Goal for HfSnPb2O6 (P4/mmm): find the pressure that gives a lattice parameter c of 7.9306 Å, to within 0.0100 Å. Runs are done in VASP at the PBEsol level. Runs can be done only at 0, 4, 8 and 16 GPa.

First run at 8 GPa: 8.0239 Å.

Pressure usually shortens the lattice parameters. With the value too high, that points to 16 GPa as the next setting. Result: 7.9321 Å. This meets the target of 7.9306 Å. Search ends.